This search goes through 13 crystals of space group P-4m2 for a maximum zone-centre phonon frequency without LO shift of 294.35 cm⁻¹, within 3.00 cm⁻¹. EAM calculations in LAMMPS 22 Jul 2025 treat one candidate at a time.

For every candidate the mean atomic mass is known in advance:

| candidate | mean atomic mass (u) |
|---|---|
| Fe2Co3Ni3 | 58.07 |
| FePd3Pt4 | 144.43 |
| Fe2Co3Pt3 | 109.22 |
| FeCo3Cu3W | 75.89 |
| AlFeCu3Pd3 | 74.09 |
| Fe3Pd3Pt2 | 109.62 |
| TiFeNi3Pt3 | 108.13 |
| Cu7Ag2Pt3 | 103.82 |
| Fe2Co3Pd3 | 75.97 |
| AlFeCo3Pd3 | 72.36 |
| FeCo2Ni4Pt | 75.45 |
| Fe2Co3Au3 | 109.92 |
| Co3Ni3Pt2 | 92.88 |

The choice is guided by earlier results for crystals of space group P-4m2: where the mean atomic mass is higher, the maximum zone-centre phonon frequency without LO shift is mostly lower. Starting with Fe2Co3Au3 gives 228.39 cm⁻¹. That is too low, so the next candidate has a lower mean atomic mass: AlFeCo3Pd3, at 72.36 u. It gives 300.69 cm⁻¹. A linear estimate from the last two results gives a mean atomic mass of about 75.65 u. The closest remaining candidate is FeCo2Ni4Pt, with 75.45 u. It gives 306.92 cm⁻¹. The result of FeCo2Ni4Pt is further from the target, not closer. So more than the mean atomic mass is at work. The search goes on. Since the value is too high, Co3Ni3Pt2 is tried next for its higher mean atomic mass of 92.88 u. It gives 282.61 cm⁻¹. The last two results, joined by a straight line, reach the target at a mean atomic mass of about 84.46 u. Of those left, Fe2Co3Pd3 (75.97 u) is closest. It gives 259.09 cm⁻¹. Fe2Co3Pd3 breaks the rule of thumb by moving away from the target. The mean atomic mass is not the only factor. The search continues from here. Since the value is too low, FeCo3Cu3W is tried next for its lower mean atomic mass of 75.89 u. It gives 293.58 cm⁻¹. A match. Search finished after six runs.